At which strain along [001] under uniaxial stress does the volume per atom of SiSn (Pmma) reach 26.567 Å³, within 0.010 Å³? Calculations with PET-OMAD-S in UPET answer this. The choice of setting is limited to -3, -2, -1 and 0 %.

First run: -3 %. Result: 26.429 Å³. The value so far is too low. We know that stretching a crystal usually gives it more volume. So the next setting is -2 %. It gives 26.499 Å³. The last two runs give a straight line. It reaches the target at about -1.0 %. We run at -1 %, the nearest setting, and get 26.567 Å³. This is within the tolerance. The search ends.

Here are all the runs, in the order in which they were made.

| strain (%) | volume per atom (Å³) |
|---|---|
| -3 | 26.429 |
| -2 | 26.499 |
| -1 | 26.567 |